Using MACE with MACE-MPA-0+D3(BJ), candidates from 8 crystals of four elements are calculated one by one until the Young's modulus matches 190.9 GPa within 7.0 GPa. Earlier calculations give the formation energy of each candidate, listed in the table below.

```json
[
  {"candidate": "ZrPbBi2O6", "structure": "R3", "formation energy (eV/atom)": -1.9809},
  {"candidate": "Ba3Zr2SnO9", "structure": "P4/mmm", "formation energy (eV/atom)": -3.1325},
  {"candidate": "Mg2Al3GaO8", "structure": "Cm", "formation energy (eV/atom)": -2.8127},
  {"candidate": "Al2Ga4Sb3P3", "structure": "Pmm2", "formation energy (eV/atom)": -0.2341},
  {"candidate": "AlIn3Hg2Te8", "structure": "C2", "formation energy (eV/atom)": -0.2642},
  {"candidate": "LaYAl2O6", "structure": "Imm2", "formation energy (eV/atom)": -3.5593},
  {"candidate": "MgAg2GeS4", "structure": "Aem2", "formation energy (eV/atom)": -0.5875},
  {"candidate": "BaLi2Ta2O7", "structure": "I4/mmm", "formation energy (eV/atom)": -2.9835}
]
```

Earlier results for crystals of four elements show that those with a higher formation energy mostly have a lower Young's modulus, and this guides the choice. First, ZrPbBi2O6 is calculated, giving 49.9 GPa. Too low. A lower formation energy is needed, so LaYAl2O6 (-3.5593 eV/atom) is next, giving 284.2 GPa. From a linear estimate based on the last two results, the target lies near a formation energy of -2.9308 eV/atom. We take BaLi2Ta2O7 (-2.9835 eV/atom) and get 167.8 GPa. The last two results, joined by a straight line, point to a formation energy of about -3.0978 eV/atom. Of those left, Ba3Zr2SnO9 with -3.1325 eV/atom is nearest. It yields 217.9 GPa. No untried candidate has a formation energy between -3.1325 eV/atom and -2.9835 eV/atom, which is where the results so far and the search rule place the wanted crystal. With that, the search is over after four runs. The nearest value came from BaLi2Ta2O7: 167.8 GPa.